## Adjustment of strain along [11-20] under uniaxial stress to reach a set band gap for MgZnCd2S4 (P3m1)

For MgZnCd2S4 (P3m1), the strain along [11-20] under uniaxial stress giving a band gap of 2.59 eV, to within 0.01 eV, was sought through a series of calculations with HSE06@PBE in GPAW 26.7.0. The crystal structures had been relaxed beforehand with PBEsol. The available settings were limited to -3.6, -2.4, -1.2 and 0 %, and no runs were made at other values.

The search began at 0 %, where the calculation gave 2.64 eV.

At the outermost setting, the first run had returned a value above the target. The search continued on the one remaining side with -2.4 %, which gave 2.56 eV.

A linear estimate from the last two runs gave about -1.5 %, and the calculation was therefore made at -1.2 %, the nearest setting, yielding 2.60 eV.

This was within the tolerance, and the search ended.